# Strain along [111] under uniaxial stress required for a target volume per atom in Cd4TeS3 (P-43m)

Calculations with PET-MAD-S 1.6+D3(BJ) in UPET were used to find the strain along [111] under uniaxial stress at which the volume per atom of Cd4TeS3 (P-43m) came to 27.31 Å³, to within 0.01 Å³. Runs were available for 0, +0.8, +1.6 and +2.4 %, and only for these.

Starting at 0 %, the calculation returned 27.17 Å³. The result up to this point was too low, and stretching a crystal usually gives it more volume. The search accordingly moved to +1.6 %, where the value was 27.31 Å³. This lay close enough to 27.31 Å³, and the search was ended after two runs.